We're looking among 15 crystals that contain yttrium for one with a volume per atom of 17.794 Å³, give or take 0.500 Å³. Each candidate is calculated with PBEsol in VASP, one after the other. The mean atomic mass of every candidate is known in advance, so here it is.

```json
[
  {"candidate": "Y3In2N5", "structure": "R-3m", "mean atomic mass (u)": 57},
  {"candidate": "Y3In2Ag", "structure": "P-3m1", "mean atomic mass (u)": 101},
  {"candidate": "YSi2", "structure": "P6/mmm", "mean atomic mass (u)": 48},
  {"candidate": "YCuAs2", "structure": "P4/nmm", "mean atomic mass (u)": 76},
  {"candidate": "Y2GaN3", "structure": "I4/mmm", "mean atomic mass (u)": 48},
  {"candidate": "YAl2Ga4InN8", "structure": "Cm", "mean atomic mass (u)": 41},
  {"candidate": "La2YScBe4O10", "structure": "P1", "mean atomic mass (u)": 34},
  {"candidate": "Y2ScAl3N6", "structure": "P3m1", "mean atomic mass (u)": 32},
  {"candidate": "YScN2", "structure": "P2/m", "mean atomic mass (u)": 40},
  {"candidate": "Y3Sc4N7", "structure": "Cm", "mean atomic mass (u)": 39},
  {"candidate": "Y2Fe3CoB4", "structure": "C222", "mean atomic mass (u)": 45},
  {"candidate": "BaCaY2Mg8", "structure": "P3m1", "mean atomic mass (u)": 46},
  {"candidate": "YNiGe3", "structure": "Cmmm", "mean atomic mass (u)": 73},
  {"candidate": "YAlGe", "structure": "I4_1md", "mean atomic mass (u)": 63},
  {"candidate": "YSc2GaN4", "structure": "R3m", "mean atomic mass (u)": 38}
]
```

For crystals that contain yttrium, the mean atomic mass and the volume per atom have mostly risen together in earlier results: a higher mean atomic mass, a larger volume per atom. That tells us where to look next.

For the first run we take Y2Fe3CoB4 and get 11.758 Å³.

The result is below the target, so we pick a crystal with a higher mean atomic mass, namely YNiGe3 at 73 u, and get 17.526 Å³.

That is within the tolerance, so this crystal is the one we were looking for, found after two runs.